At which biaxial strain in the (11-20) plane does the volume per atom of NbN (NiAs type) come to 10.605 Å³, within 0.010 Å³? To answer this, HSE06 calculations are run in the unnamed code at several settings. Only the settings -0.5, 0, +0.5 and +1 % can be computed.

The search starts at -0.5 %, where the result is 10.377 Å³. The current result is too low. Since stretching a crystal usually gives it more volume, the next setting is chosen on the side that corrects this, which is 0 %. It gives 10.450 Å³.

A linear estimate from the last two results places the target near +1.06 %. The next run is therefore at +1 %, the closest setting available, and it gives 10.601 Å³. With this result inside the tolerance, the workflow stops, having used three runs in total.